Matching a required band gap within crystals of space group P4/m

Which of 9 crystals of space group P4/m has a band gap of 3.5 eV, within 0.1 eV? Band gap is calculated for one candidate at a time with PBE in GPAW 26.7.0. Values of the formation energy, known from earlier calculations, are:

```
candidate  formation energy (eV/atom)
MgTa11Si8                     -0.5200
Ta2Ga3                        -0.1348
Na2SnPbI6                     -0.8732
Rb2CdSnI6                     -1.0455
KNa2SbI6                      -0.9221
MgTi11Si8                     -0.7064
Sr2ZrHfO6                     -3.3017
KNa2SbBr6                     -1.1792
Y4Pd4SiBi                     -0.8367
```

For crystals of space group P4/m, earlier results indicate that the band gap is mostly smaller where the formation energy is higher. Candidates are selected accordingly.

Candidate 1: MgTi11Si8, result 0.0 eV. The result falls short of the target. The next choice, KNa2SbBr6, has a lower formation energy of -1.1792 eV/atom and gives 0.8 eV. This is too low, so a crystal with a lower formation energy is next: Sr2ZrHfO6, with -3.3017 eV/atom. It gives 3.5 eV. The crystal sought has been found, after three runs.